**Screening of crystals that contain rhodium for a set heat capacity at 300 K**

This search looks among 15 crystals that contain rhodium for a heat capacity at 300 K of 25.44 J/(K·mol of atoms), within 0.20 J/(K·mol of atoms), calculating one candidate at a time with PBEsol in VASP.

The table below lists the mean nearest-neighbour distance of each candidate, taken from earlier calculations.

```
candidate           mean nearest-neighbour distance (Å)
V3Rh (Pm-3n)                                      2.429
ZnRh (CsCl type)                                  2.577
Al3Co2Rh (P-3m1)                                  2.458
Li2AlRh (F-43m)                                   2.570
BaRh2P2 (I4/mmm)                                  2.535
VRh3 (Cu3Au type)                                 2.655
Ag3Rh (Cu3Au type)                                2.815
Sc3AuRh2 (P-3m1)                                  2.759
Mg2AgRh (Heusler)                                 2.743
Be2AlRh3 (P-3m1)                                  2.420
ZrRh3 (Cu3Au type)                                2.761
PtRh (P4/mmm)                                     2.720
GaRh (CsCl type)                                  2.594
CuRh3 (Cu3Au type)                                2.647
In2Cu3RhO6 (C2/m)                                 1.902
```

Guiding the choice here is a trend from earlier results for crystals that contain rhodium, in which a larger mean nearest-neighbour distance mostly comes with a higher heat capacity at 300 K.

The first candidate is CuRh3, with a heat capacity at 300 K of 25.13 J/(K·mol of atoms). PtRh follows, as its mean nearest-neighbour distance of 2.720 Å is larger and the last result was too low. The result is 25.35 J/(K·mol of atoms). That value lies within the tolerance, and the search among crystals ends here after two runs.